# Locating a wanted Young's modulus among crystals of space group P2/c

This entry identifies which of 9 crystals of space group P2/c has a Young's modulus of 38 GPa, within 4 GPa. It calculates the Young's modulus for one candidate at a time with PET-MAD-S 1.6 in UPET 0.3.1.

Each candidate already has a calculated mean nearest-neighbour distance from earlier work, listed here:

```
candidate  mean nearest-neighbour distance (Å)
AuPdSn8                                   2.83
Mg3SbAs                                   2.71
LaSiGe                                    2.66
CsSbSe2                                   2.82
PdSn2Pb2                                  2.85
AlAgTe2O8                                 1.91
CaCuAuSn2                                 2.75
KSbSe2                                    2.76
AlAgMo2O8                                 1.85
```

Among crystals of space group P2/c, a larger mean nearest-neighbour distance mostly goes with a lower Young's modulus, according to earlier results. The search uses this to choose candidates.

The first candidate is AlAgTe2O8. Its Young's modulus is 126 GPa. That is too high, so the next candidate has a larger mean nearest-neighbour distance: PdSn2Pb2, with a mean nearest-neighbour distance of 2.85 Å. It gives 40 GPa. The search ends here, after two runs, with this crystal as the answer.